Search among crystals that contain silicon for a target mean nearest-neighbour distance

Which of 10 crystals that contain silicon has a mean nearest-neighbour distance of 2.6013 Å, within 0.0300 Å? The mean nearest-neighbour distance is calculated with MACE-MPA-0 in MACE, one candidate at a time.

Known values of mean atomic mass for all candidates:

```json
[
  {"candidate": "HfSi3C4", "structure": "P3m1", "mean atomic mass (u)": 38.85},
  {"candidate": "PdPt5SiGe2", "structure": "Pm", "mean atomic mass (u)": 139.46},
  {"candidate": "SiSn", "structure": "P-6m2", "mean atomic mass (u)": 73.40},
  {"candidate": "Ca6SiGeO2", "structure": "Imm2", "mean atomic mass (u)": 37.32},
  {"candidate": "In4SiPb", "structure": "R3m", "mean atomic mass (u)": 115.76},
  {"candidate": "Zr2Ti2Si3Ge", "structure": "Pm", "mean atomic mass (u)": 54.38},
  {"candidate": "Cu4SiGeO8", "structure": "P3m1", "mean atomic mass (u)": 34.49},
  {"candidate": "Zr2HfSiO8", "structure": "Cmm2", "mean atomic mass (u)": 43.08},
  {"candidate": "HfSi2O6", "structure": "C2", "mean atomic mass (u)": 36.74},
  {"candidate": "HfSiS", "structure": "P4/nmm", "mean atomic mass (u)": 79.55}
]
```

Among crystals that contain silicon, a higher mean atomic mass has mostly gone with a larger mean nearest-neighbour distance in earlier results. The choice of the next candidate relies on this, within crystals that contain silicon only.

Starting with Zr2HfSiO8, the calculated mean nearest-neighbour distance is 1.9429 Å. This is too low, so a crystal with a higher mean atomic mass is next: In4SiPb, with 115.76 u. It gives 2.9524 Å. A straight line through the last two results puts the target at a mean atomic mass of about 90.48 u. HfSiS comes nearest among those left (79.55 u) and gives 2.6024 Å. With this result the crystal meets the target of 2.6013 Å, after three runs in all.